Here we search 10 films with (010) faces for an ionisation energy of 5.139 eV, allowing 0.090 eV either way. Every calculation is a PBE run in Quantum ESPRESSO 7.5, made for one candidate before moving on. We begin with the band gap of each candidate, known from previous calculations and set out below.

```
candidate            crystal structure                     film  band gap (eV)
CaF2(010)                            –    8 Å, F at the surface            5.7
K6Au6Ge3Te4Se8(010)                  –  10 Å, Te at the surface            1.3
YNbO4(010)                        Imm2                    6.6 Å            4.0
SnPb2S3(010)                    P2_1/m                    6.3 Å            0.6
Zn4SeS3(010)                        Cm                    7.8 Å            2.3
Mg2TeS(010)                         Cm                    4.3 Å            3.0
CsPbI3(010)                       Pnma                    4.9 Å            3.1
YSc2N3(010)                       Immm                    9.4 Å            0.2
AlGaTlP3(010)                     Imm2                    4.0 Å            1.4
CaTi2O5(010)                      Pmmn                    5.9 Å            3.2
```

Earlier results for films with (010) faces show that those with a larger band gap mostly have a higher ionisation energy. We use this to guide the choice.

For the first candidate, YSc2N3(010), we obtain an ionisation energy of 3.326 eV.

Since the value is too low, we choose Mg2TeS(010), with a larger band gap of 3.0 eV, and obtain 6.017 eV.

From a linear estimate, a band gap of about 2.1 eV should hit the target. Of the remaining crystals, Zn4SeS3(010) is closest at 2.3 eV, and its result is 5.991 eV.

The result is above the target. The next candidate should have a smaller band gap, and AlGaTlP3(010), at 1.4 eV, gives 5.289 eV.

A straight line through the last two results puts the target at a band gap of about 1.2 eV. Of the candidates left, K6Au6Ge3Te4Se8(010) (1.3 eV) comes nearest, and it gives 5.026 eV.

The search closes without a result. Both the rule used to choose candidates and the values computed so far point to a band gap in the interval from 1.3 eV to 1.4 eV, and no candidate left untested lies in it. Of the crystals examined, K6Au6Ge3Te4Se8(010) came closest, at 5.026 eV.